The question is which of 10 crystals of space group C2/m has a density within 0.400 g/cm³ of 3.927 g/cm³. Calculations with PET-OMat-S in UPET 0.3.1 are made for one candidate after another.

The table below gives the known mean atomic mass for every candidate.

```
candidate  mean atomic mass (u)
KNa2N9                     17.6
Ta6C5                     104.2
NbV2FeO8                   31.6
Ni3Pt                      92.8
TaPb2BiO6                  90.0
Ni7Pt                      75.7
RbCr5S8                    43.0
Al2CuRh                    55.1
VO2                        27.6
VAu4                      167.8
```

Earlier results for crystals of space group C2/m show that those with a higher mean atomic mass mostly have a higher density. This guides the choice of candidates.

The first candidate is Ta6C5. Its density comes out as 14.262 g/cm³. Since the result is too high, KNa2N9 is chosen next for its lower mean atomic mass of 17.6 u. It yields 1.722 g/cm³. Line through the last two results: mean atomic mass ≈ 32.8 u. Nearest candidate left is NbV2FeO8 at 31.6 u. It gives 4.781 g/cm³. A straight line through the last two points indicates a mean atomic mass of about 27.7 u, and VO2, whose mean atomic mass of 27.6 u is the nearest among the rest, returns 3.821 g/cm³. This value is within the tolerance. The search thus ends after four runs with this crystal.